# Required strain along [100] under uniaxial stress for a given mean nearest-neighbour distance of BaSrTi2O6 (P4/mmm)

Goal: find the strain along [100] under uniaxial stress that brings the mean nearest-neighbour distance of BaSrTi2O6 (P4/mmm) to 2.1079 Å within 0.0010 Å, using PET-OMAD-S calculations in UPET 0.3.1. I can run the calculation at -2.4, -1.2, 0, +1.2 and +2.4 % and at no other setting.

Starting point: 0 %, with a result of 2.1269 Å.

It is known that stretching a crystal usually moves its atoms apart. The value I have is too high, so I stepped to −1.2 % on the appropriate side and obtained 2.1188 Å.

From the last two runs, a linear estimate points to about −2.8 %, so I chose −2.4 % as the nearest available setting. It gives 2.1077 Å.

This value is acceptable, and I stopped the search.

Below is a summary of each run mentioned so far, kept in the order they were made.

```
strain (%),mean nearest-neighbour distance (Å)
0,2.1269
-1.2,2.1188
-2.4,2.1077
```